To find which of 11 crystals of three elements came to a band gap of 4.062 eV, within 0.200 eV, candidates were calculated singly in CP2K with PBE. The crystal structures had been relaxed with LDA before these calculations. For all candidates, the mean atomic mass was known beforehand:

```
candidate  structure  mean atomic mass (u)
Zr2HfN3        P-3m1                  67.2
Li8SiO6       P6_3cm                  12.0
HfPbS3          Pnma                  96.4
TiNbN2          P3m1                  42.2
Al5GaN6         P31m                  24.1
ZrGeO4          P2_1                  38.0
NbVGa6          C2/m                  70.3
Al2CdS4          I-4                  42.1
Na2Zn3Te4      P-43m                  83.6
Hf3Nb2C5        R-3m                  78.1
Sc2CdS4         Aem2                  47.2
```

In earlier results for crystals of three elements, those with a higher mean atomic mass tended to have a smaller band gap. Candidates were chosen with this in mind. For the first candidate, ZrGeO4, the result was 3.387 eV. Too low. The search moved to a lower mean atomic mass and chose Al5GaN6, at 24.1 u, which gave 3.958 eV. After two runs, Al5GaN6 gave 3.958 eV, which met the target.